Here the biaxial strain in the (0001) plane is varied until the volume per atom of WSe2 (P6_3/mmc) comes to 20.532 Å³, allowing 0.060 Å³ either way. Each run is a PBE+D3(BJ) calculation in VASP 6.6.1. Runs can be set up at -2, -1, 0, +1 and +2 %, but not at any setting other than these.

I started at 0 %, which gives 19.868 Å³. The value so far is too low. Since stretching a crystal usually gives it more volume, the next setting to try is +2 %, which gives 20.516 Å³. This result is close enough to 20.532 Å³, and the search ends after two runs.